Using UPET at the PET-OMAD-S level, we search for the biaxial strain in the (0001) plane that brings the volume per atom of Si3GeO8 (P3) to 16.621 Å³ within 0.070 Å³. Within this study, simulations are restricted to -2.4, -1.2, 0, +1.2 and +2.4 %.

We start at 0 % and obtain 16.313 Å³.

The value so far is too low. Since stretching a crystal usually gives it more volume, the next run uses +1.2 % and gives 16.658 Å³.

This lies within the tolerance of the target, so the search ends after two runs.

An interpolation between the runs places the exact value of 16.621 Å³ near +1.07 %.